Selecting from crystals of three elements by longitudinal speed of sound

Calculations with PET-OMat-S+D3(BJ) in UPET are used to find which of 10 crystals of three elements has a longitudinal speed of sound of 5.6 km/s to within 0.1 km/s, treating one candidate at a time.

The following table gives, for each candidate, the mean nearest-neighbour distance taken from earlier calculations.

```
candidate,mean nearest-neighbour distance (Å)
Hg4Te3Se (P3m1),2.78
AlGa5Sb6 (Cm),2.65
Ge3Sn3N8 (Imm2),2.00
CuInS2 (P-4m2),2.34
MgGeAs2 (Pna2_1),2.47
Al5InAs6 (C222),2.47
NbGaC2 (P6_3mc),2.03
ZnCd2Te3 (I-4m2),2.74
Sr3NCl3 (Pm-3m),2.85
Sb2TeSe2 (C2/m),2.87
```

In earlier results for crystals of three elements, the mean nearest-neighbour distances and longitudinal speeds of sound mostly move in opposite directions: a larger mean nearest-neighbour distance goes with a lower longitudinal speed of sound. The search draws on this. The first calculation concerns MgGeAs2. Its longitudinal speed of sound comes out at 4.6 km/s. The result lies below the target. Moving to a smaller mean nearest-neighbour distance, the next candidate is CuInS2 (2.34 Å), which gives 4.7 km/s. This is below the target, so a crystal with a smaller mean nearest-neighbour distance is taken next. The choice is NbGaC2, whose mean nearest-neighbour distance is 2.03 Å, and it gives 6.2 km/s. No remaining candidate has a mean nearest-neighbour distance in the range indicated by the search, from 2.03 Å to 2.34 Å, and the search is therefore closed. That range follows from the results so far together with the rule applied throughout. Of the crystals computed, NbGaC2 came closest, with 6.2 km/s.